Target: a volume per atom of 26.92 Å³ for Ge3Pb (P-4m2), with a tolerance of 0.03 Å³. We vary the biaxial strain in the (110) plane and calculate each case with PBEsol in Quantum ESPRESSO. The available runs are at -1, -0.5, 0, +0.5 and +1 % only.

The first calculation is at 0 %, and it gives 26.97 Å³. The current value is too high, and stretching a crystal usually gives it more volume. So the next run uses -0.5 %. The result is 26.84 Å³. The two neighbouring settings -0.5 % and 0 % give results on either side of 26.92 Å³, and both are outside the tolerance. 0 % is the nearer of the two, with 26.97 Å³. If we connect the two results with a straight line, it meets 26.92 Å³ at about -0.19 %.